The question is which of 11 films that contain zinc reaches an electron affinity of 3.818 eV, within 0.100 eV. We answer it by calculating one candidate after the other with LDA in VASP.

Earlier calculations have already provided the band gap for all candidates. They are collected in the following table.

| candidate | crystal structure | film | band gap (eV) |
|---|---|---|---|
| ZnSe(110) | zinc blende | 7.9 Å | 1.872 |
| Zn2SeS(11-20) | P3m1 | 9.6 Å | 2.197 |
| ZnS(11-20) | R3m | 3.7 Å | 3.000 |
| Zn2CdTe3(11-20) | P3m1 | 4.3 Å | 2.175 |
| InGaZnO4(11-20) | R3m | 6.6 Å | 1.663 |
| Zn3Hg3Cl2F10(100) | – | 10 Å, Cl at the surface | 0.442 |
| MgZn3CdS5(11-20) | R3m | 5.8 Å | 2.463 |
| LiZnSb(11-20) | P6_3mc | 6.5 Å | 0.264 |
| Mg4ZnO5(001) | Immm | 7.4 Å | 1.662 |
| MgZn2S3(010) | Cm | 5.7 Å | 2.515 |
| ZnHgF4(100) | Cmmm | 14.0 Å | 1.318 |

A useful guide comes from earlier results for films that contain zinc. Those with a larger band gap mostly have a smaller electron affinity, so we pick candidates with this in mind.

The search opens with Zn3Hg3Cl2F10(100). Its electron affinity is 6.572 eV.

Too high, then, and so the next candidate should have a larger band gap. We take Zn2SeS(11-20) (2.197 eV) and find 3.819 eV.

This crystal meets the requirement, which completes the search.